The question for WSi2 (I4/mmm) is at which biaxial strain in the (001) plane its density reaches 10.203 g/cm³, within 0.030 g/cm³. We answer it with r2SCAN calculations in the unnamed code. We can run the calculation at -2.25, -1.5, -0.75 and 0 %, but not at settings between these values.

The first run, at -2.25 %, gives 10.274 g/cm³. Our current value was too high. Physics helps here: stretching a crystal usually lowers its density. That fixes the side of the next setting, -0.75 %, and the run there gave 10.026 g/cm³. A linear estimate from the two most recent runs gives about -1.82 %. The nearest available setting is -1.5 %, which yields 10.149 g/cm³. Settings -2.25 % and -1.5 % sit next to each other and their results enclose the target of 10.203 g/cm³. Neither is close enough to count. The nearer one is -1.5 %, which gave 10.149 g/cm³. Drawing a straight line between the two results, the target would be met at roughly -1.82 %.